### Gap between filled and empty levels of SnSe2 (CdI2 type) as a function of share of Sn replaced by Hf

The aim is to establish the share of Sn replaced by Hf for which the gap between filled and empty levels of SnSe2 (CdI2 type) lies within 0.020 eV of 0.482 eV. To this end, runs at several settings were made with r2SCAN+D3(BJ) in the unnamed code. Calculations can be performed only at the following settings: 0, 5.56, 11.11 and 16.67 %.

Starting at 0 %, one obtains 0.925 eV.

The next run uses 11.11 % and gives 0.823 eV. It was chosen because the first run, at a setting at one end of the range, had given a value that was too high, which left only settings on one side.

The direction was right, the distance too small. A run at 16.67 %, beyond the last setting, gives 0.489 eV.

The result is thus close enough to the target, and the search is complete after three runs.